## Finding the biaxial strain in the (0001) plane at which LaNdBi2 (R-3m) reaches a target in-plane stress

Which biaxial strain in the (0001) plane gives LaNdBi2 (R-3m) an in-plane stress of 1.34 GPa, within 0.20 GPa? Runs with PET-OMat-S in UPET are carried out until this is settled. Runs are available at -3, -1.5, +1.5 and +3 % and at no other settings.

At +3 %, the calculation yields 1.64 GPa. The value obtained so far is too high. Since more stretching needs more tensile stress, the next run uses +1.5 %, which gives 0.81 GPa. Since +1.5 % and +3 % are neighbouring settings whose results bracket the target of 1.34 GPa, and neither result is within the tolerance, no available setting satisfies the condition. The nearest result is 1.64 GPa, obtained with +3 %. By linear interpolation the target corresponds to about +2.5 %.